A target defect formation energy among zinc vacancies

Using PET-OMat-S in UPET, we calculate the defect formation energy of 8 zinc vacancies one at a time until one comes to 3.971 eV, within 0.100 eV.

Earlier calculations give the following values of outward shift of the neighbours for the candidates.

\begin{tabular}{lrrr}
\hline
candidate & crystal structure & defect & mean outward shift of neighbours (Å) \\
\hline
ZnIn2S4 & – & Zn vacancy, sheet, cell of 27 atoms & 0.066 \\
ZnTe & zinc blende & Zn vacancy, cell of 31 atoms & -0.160 \\
ZnCr2Se4 & spinel & Zn vacancy, cell of 27 atoms & -0.013 \\
Zn5CdSe3S3 & P3m1 & Zn vacancy (site 3 of 5), cell of 35 atoms & 0.094 \\
Zn4SiSnO8 & I-4 & Zn vacancy, cell of 27 atoms & 0.109 \\
HfZn2 & cubic Laves & Zn vacancy, cell of 23 atoms & -0.089 \\
Mg3Zn5S8 & Pm & Zn vacancy (site 5 of 5), cell of 31 atoms & 0.068 \\
MgZn2S3 & R3m & Zn vacancy (site 1 of 4), cell of 35 atoms & 0.011 \\
\hline
\end{tabular}

For zinc vacancies, previous results suggest that the defect formation energy is mostly higher where the outward shift of the neighbours is larger. The choice is guided by this.

We calculate the Zn vacancy in ZnCr2Se4 first and obtain 1.585 eV. To bring the value up, we pick the Zn vacancy in Zn4SiSnO8, whose outward shift of the neighbours of 0.109 Å is larger. This yields 5.968 eV. A linear estimate based on the last two results suggests an outward shift of the neighbours of about 0.053 Å. We therefore calculate the Zn vacancy in ZnIn2S4, whose outward shift of the neighbours of 0.066 Å is the nearest remaining, and find 3.863 eV. The linear estimate from the last two results places the target near an outward shift of the neighbours of 0.068 Å. The closest remaining candidate is the Zn vacancy in Mg3Zn5S8, at 0.068 Å, which yields 4.032 eV. This result is within the tolerance of the target value, so the search stops, having needed four runs.